K5LiSe3 (P-62m): pressure required for a target density

For K5LiSe3 (P-62m), the pressure giving a density of 2.670 g/cm³ within 0.020 g/cm³ is located with PBE calculations in VASP. Runs exist for 0, 1, 2 and 3 GPa and for no other setting.

A first run at 0 GPa gives 2.222 g/cm³. 1 GPa is chosen next because the value is too low and pressure raises the density. It gives 2.390 g/cm³. A linear estimate from the last two runs puts the target at about 2.7 GPa. The nearest setting available is 3 GPa, which gives 2.663 g/cm³. The result matches the target of 2.670 g/cm³ within tolerance, and no further runs are needed.